The question here is at which pressure the density of Cd6TeSe2S3 (P4/mmm) reaches 6.47 g/cm³, within 0.04 g/cm³. I answered it with CHGNet 0.3.0 calculations in the chgnet package. The calculations can only be done at 0, 2, 4, 6 and 8 GPa.

The first calculation is at 0 GPa. The result is 6.02 g/cm³. So far the result is too low. Since pressure raises the density, the next setting should be 4 GPa. The run with 4 GPa gives 6.54 g/cm³. The results at 0 GPa and 4 GPa are on opposite sides of the target. I therefore chose 2 GPa, which lies between them. The result is 6.34 g/cm³. No setting meets the target of 6.47 g/cm³. It falls between the results for 2 GPa and 4 GPa, which are neighbours. Both results miss the tolerance. The best choice is 4 GPa, which gives 6.54 g/cm³. Linear interpolation puts the target at about 3.3 GPa.